### Finding the biaxial strain in the (001) plane that gives W3Mo2 (C2/m) a chosen volume per atom

Using PBEsol in GPAW, I searched for the biaxial strain in the (001) plane at which W3Mo2 (C2/m) has a volume per atom of 15.25 Å³, with a tolerance of 0.03 Å³. In practice, runs were possible at the following settings and no others: -1.6, -0.8, 0, +0.8 and +1.6 %.

Starting at 0 % gives a value of 15.54 Å³. It is known that stretching a crystal usually gives it more volume. As the result up to this point was too high, this pointed towards -0.8 %, which gave 15.38 Å³. A straight line through the last two runs reaches the target at about -1.45 %. The nearest available setting is -1.6 %, which gives 15.24 Å³. As this falls within the tolerance, no further runs were needed.